Target: pressure of Nb (bcc) at −5.2 GPa ± 0.3 GPa. Variable: uniaxial strain along z. Method PBEsol, program unnamed. Runs are available only at -3, -2.5, -2, -1.5, -1, -0.5, +0.5, +1, +1.5, +2, +2.5 and +3 %.

Run 1, at +2.5 %: −4.2 GPa.
+3 % was chosen next because stretching a crystal lowers the pressure in it and the value so far is too high. It gives −5.0 GPa.
The result is close enough to −5.2 GPa. Search ends.